Out of 11 films with (11-20) faces that contain copper, we wanted the one whose surface energy is 1.690 J/m², give or take 0.030 J/m². Each candidate was calculated in turn with EAM, using LAMMPS.

Here is the mean nearest-neighbour distance of each candidate, taken from earlier calculations:

| candidate | crystal structure | film | mean nearest-neighbour distance (Å) |
|---|---|---|---|
| Co2Ni3Cu2(11-20) | R3m | 3.7 Å | 2.460 |
| Al7Cu(11-20) | R-3m | 5.7 Å | 2.697 |
| CuAg(11-20) | R-3m | 4.1 Å | 2.616 |
| AlCoCu(11-20) | P3m1 | 4.0 Å | 2.515 |
| Cu3AgPt(11-20) | R3m | 5.5 Å | 2.532 |
| CoNiCu(11-20) | P3m1 | 3.8 Å | 2.459 |
| Ni2Cu5(11-20) | R-3m | 6.3 Å | 2.495 |
| TiAlCu(11-20) | P3m1 | 5.6 Å | 2.628 |
| Al3Cu4(11-20) | R-3m | 4.0 Å | 2.523 |
| Cu3Au(11-20) | R-3m | 5.4 Å | 2.504 |
| AlCuAg(11-20) | R3m | 5.7 Å | 2.592 |

For films with (11-20) faces that contain copper, earlier results suggest a trend: the mean nearest-neighbour distance and the surface energy tend to move in opposite directions, so those with a larger mean nearest-neighbour distance mostly have a lower surface energy. This guides which one to pick.

I started with TiAlCu(11-20), which gives 1.421 J/m². Too low, so the next choice is a crystal whose mean nearest-neighbour distance is smaller. That is AlCuAg(11-20), at 2.592 Å, and it comes out at 1.268 J/m². This time the rule of thumb failed: AlCuAg(11-20) ended up further from the target. Clearly there is more to it than the mean nearest-neighbour distance, but the search continues. Since the value falls short, the next candidate is AlCoCu(11-20), whose mean nearest-neighbour distance of 2.515 Å is smaller. The result is 1.703 J/m². That is close enough to 1.690 J/m², so the search stops with this crystal.